Search for the pressure that gives CaZn2P2 (P-3m1) a target c-axis lattice thermal conductivity at 300 K

At which pressure does CaZn2P2 (P-3m1) have a c-axis lattice thermal conductivity at 300 K of 11.80 W/(m K)? A deviation of up to 0.30 W/(m K) is accepted. The search uses PET-MAD-S 1.6+D3(BJ) calculations run in UPET. Calculations can be performed at 0, 5, 10 and 20 GPa and at no other setting.

Run 1: 0 GPa. Result: 5.98 W/(m K). Step one took the extreme setting. The value came out too low. This leaves settings on a single side. 5 GPa is chosen next. The result is 8.35 W/(m K). The last two results define a straight line. It meets the target near 12.3 GPa. The next run is at 10 GPa, the nearest available setting, and gives 10.07 W/(m K). The target is still ahead in the same direction. The run at 20 GPa gives 11.76 W/(m K). The condition is fulfilled. No further runs are needed.